The question here is at which pressure the volume per atom of Se (P3_221) reaches 22.9 Å³, within 0.2 Å³. We answer it with r2SCAN+D3(BJ) calculations in VASP 6.6.1. We were able to run the calculations at 0, 2, 4 and 6 GPa, and at no other settings.

We begin at 0 GPa, which yields 27.0 Å³. With the value too high, the choice of the next setting follows from the fact that pressure lowers the volume per atom. Accordingly, 2 GPa is tried next, and it yields 24.4 Å³. A straight line through the last two runs reaches the target at about 3.2 GPa. The nearest available setting is 4 GPa, which gives 23.0 Å³. The search is therefore complete after three runs.